PtTeS (P3m1): finding the pressure that gives the wanted lattice parameter a

I looked for the pressure that gives PtTeS (P3m1) a lattice parameter a of 3.8175 Å, allowing 0.0006 Å either way. The calculations use r2SCAN+D3(BJ) in VASP. The available runs cover 0, 0.5, 1 and 1.5 GPa and nothing in between.

I start at 1 GPa and get 3.8190 Å.

At this point the value was too high, and it is known that pressure usually shortens the lattice parameters. Following that, I tried 1.5 GPa, which gave 3.8161 Å. No available setting hits the target of 3.8175 Å within the tolerance. It lies between the results of 1 GPa and 1.5 GPa, which are next to each other. Of these two, 1.5 GPa comes closest, giving 3.8161 Å. By a straight line between them, the target would be reached at about 1.26 GPa.